This page records a search for the biaxial strain in the (0001) plane that gives GaInN2 (P3m1) a Young's modulus of 182.04 GPa, within 0.50 GPa. All runs were made with PBEsol in Quantum ESPRESSO. Runs can be performed at the following settings only: -1.2, 0, +1.2 and +2.4 %.

A starting run at 0 % yields 185.50 GPa. The value is too high. Since the direction is not yet known, +2.4 % is tried next, and 177.64 GPa is obtained. The last two runs are joined by a straight line, which meets the target at about +1.1 %. The nearest setting, +1.2 %, gives 182.02 GPa. Since the tolerance is satisfied, the search stops at this point, after three runs.